We determine the strain along [11-20] under uniaxial stress at which the volume per atom of TiCr3Al2C2 (P3m1) reaches 11.487 Å³ to within 0.010 Å³, using PET-OMAD-S calculations in UPET. Runs are available exclusively at -2.4, -1.2, 0, +1.2 and +2.4 %, and no intermediate settings were examined.

At 0 %, the first run returns 11.413 Å³.
The result to date is too low. It is established that stretching a crystal usually gives it more volume, so the search continues with +1.2 %, for which a value of 11.486 Å³ is obtained.
The result agrees with 11.487 Å³ to within the tolerance, so the search ends here, after two runs in total.